The target is a longitudinal speed of sound of 6.654 km/s ± 0.010 km/s for HfB2 (P6/mmm). The pressure is varied and each setting is evaluated with PET-OMAD-S in UPET 0.3.1. Calculations are available only at the following settings: 0, 2.5, 5 and 10 GPa.

At 2.5 GPa, the initial calculation yields 6.695 km/s.

The value exceeds the target, and the direction of change is not yet known. A run at 5 GPa gives 6.758 km/s.

From a straight line through the last two runs, the target lies at about 0.9 GPa. The run at 0 GPa, the closest available setting, gives 6.656 km/s.

This meets the target of 6.654 km/s within tolerance, and the search stops.

The runs, in chronological order, are summarized in the following table.

\begin{tabular}{lr}
\hline
pressure (GPa) & longitudinal speed of sound (km/s) \\
\hline
2.5 & 6.695 \\
5 & 6.758 \\
0 & 6.656 \\
\hline
\end{tabular}